The task is to find the biaxial strain in the (010) plane at which WPb3BrClO5 (Cmcm) has a mean nearest-neighbour distance of 2.2366 Å. A deviation of 0.0010 Å is allowed. Each run uses r2SCAN in the unnamed plane-wave code. Only a fixed set of settings is available. These are -3, -2, -1 and 0 %.

We begin with 0 %. This gives 2.2454 Å. So far the result is too high. Since stretching a crystal usually moves its atoms apart, we move to -2 %. The result is 2.2334 Å.

A straight line through the last two runs reaches the target at about -1.5 %. The nearest available setting is -1 %. It gives 2.2391 Å. The search ends without a match. The results for -2 % and -1 % lie on either side of 2.2366 Å. Both miss the tolerance. We report -1 %, with 2.2391 Å, as the closest. Between the two results, a straight line reaches 2.2366 Å at about -1.4 %.